# Finding the biaxial strain in the (11-20) plane that gives AlGa4Sb5 (R3m) a chosen volume per atom

The aim is to find the biaxial strain in the (11-20) plane at which AlGa4Sb5 (R3m) has a volume per atom of 28.757 Å³, within 0.100 Å³. The runs use PBEsol in VASP. Runs can be made at -1.6, -0.8, +0.8 and +1.6 % only.

A first calculation at −0.8 % yields 28.396 Å³. The result so far was too low. Since stretching a crystal usually gives it more volume, the next run used +1.6 %. It gave 29.383 Å³.

By a linear estimate, the target lies at about +0.08 %. The run is made at +0.8 %, the nearest possible setting. It yields 29.042 Å³. The search ended without a suitable setting. The settings −0.8 % and +0.8 % are neighbours, and the target lies between their results. Neither result is within the tolerance. The closest is +0.8 %, with 29.042 Å³. Linear interpolation places the target of 28.757 Å³ at about +0.09 %.

The table below lists all runs described above, in the order in which they were made.

| strain (%) | volume per atom (Å³) |
|---|---|
| −0.8 | 28.396 |
| 1.6 | 29.383 |
| 0.8 | 29.042 |